We search 8 crystals that contain gallium for a maximum zone-centre phonon frequency without LO shift of 380 cm⁻¹, within 20 cm⁻¹, calculating one candidate after another with r2SCAN+D3(BJ)-ATM as implemented in the unnamed plane-wave code. Each candidate's mean nearest-neighbour distance has been calculated before, and the values are gathered here.

| candidate | structure | mean nearest-neighbour distance (Å) |
|---|---|---|
| Ga3InTeSe3 | P3m1 | 2.5281 |
| GaP | wurtzite | 2.3498 |
| GaInSe2 | R3m | 2.5560 |
| CaGaAsO | P6_3mc | 2.1204 |
| GaAl3As4 | Amm2 | 2.4475 |
| Sr2NbGaO6 | Fm-3m | 2.1302 |
| YV2GaO8 | I-4 | 1.7971 |
| GaAlP2 | P3m1 | 2.3565 |

Earlier work on crystals that contain gallium suggests a helpful rule for them: where the mean nearest-neighbour distance is larger, the maximum zone-centre phonon frequency without LO shift is mostly lower. This guides the choice. The first candidate is CaGaAsO, with a maximum zone-centre phonon frequency without LO shift of 647 cm⁻¹. Since the result is above the target, the next candidate should have a larger mean nearest-neighbour distance. We pick GaAlP2 (2.3565 Å), which gives 446 cm⁻¹. From a linear estimate based on the last two results, the target lies at a mean nearest-neighbour distance of about 2.4340 Å. Among those left, GaAl3As4 is nearest (2.4475 Å) and gives 391 cm⁻¹. This is the crystal we were looking for, so the search stops here.